Which of 10 crystals of two elements has a longitudinal speed of sound of 5.517 km/s, within 0.100 km/s? Candidates are calculated one by one, using PET-OMAD-S in UPET. Earlier calculations give the following values of mean nearest-neighbour distance for the candidates.

| candidate | structure | mean nearest-neighbour distance (Å) |
|---|---|---|
| ZnO | rock salt | 2.1337 |
| Si3As4 | P-43m | 2.3980 |
| Mg2Ge | Pnma | 2.7058 |
| In2Se3 | R-3c | 2.6931 |
| LuPd3 | Cu3Au type | 2.8448 |
| WN | NiAs type | 2.1713 |
| SiGe | P-3m1 | 2.3932 |
| SrTl | CsCl type | 3.4881 |
| PdSi | Pnma | 2.4355 |
| NaPb | P4/mmm | 3.3567 |

Earlier results for crystals of two elements show that those with a larger mean nearest-neighbour distance mostly have a lower longitudinal speed of sound. This guides the choice of candidates.

First candidate: ZnO, giving a longitudinal speed of sound of 6.195 km/s. The value exceeds the target. We therefore moved to SiGe, whose mean nearest-neighbour distance is larger at 2.3932 Å, and obtained 5.928 km/s. The straight line through the two latest results meets the target at a mean nearest-neighbour distance of about 2.7927 Å. Among the remaining crystals LuPd3, with 2.8448 Å, is closest, and its result is 4.452 km/s. The last two results, joined by a straight line, point to a mean nearest-neighbour distance of about 2.5190 Å. PdSi, with 2.4355 Å, is the closest remaining candidate and gives 5.576 km/s. That matches the target of 5.517 km/s, so this is the crystal being looked for.